At what share of O replaced by F does the lattice parameter c of RhO2 (rutile) come to 3.1321 Å, within 0.0030 Å? Calculations with MACE-MPA-0 in MACE provide the answer. Only a fixed set of settings could be run, namely 0, 6.25, 12.5 and 25 %.

The starting point was 12.5 %, where the value came out as 3.1495 Å. The result lay above the target, and with only one run the direction was unclear. A run at 0 % gave 3.1230 Å. A straight line through the last two runs reaches the target at about 4.3 %. The nearest available setting is 6.25 %, and it gave 3.1381 Å. The search ended without a match. The target of 3.1321 Å falls between the results for the neighbouring settings 0 % and 6.25 %, but both lie outside the tolerance. I report 6.25 % as the closest, at 3.1381 Å, and linear interpolation places the target near 3.8 %.

The table below collects each of these runs in chronological order.

| share replaced (%) | c (Å) |
|---|---|
| 12.5 | 3.1495 |
| 0 | 3.1230 |
| 6.25 | 3.1381 |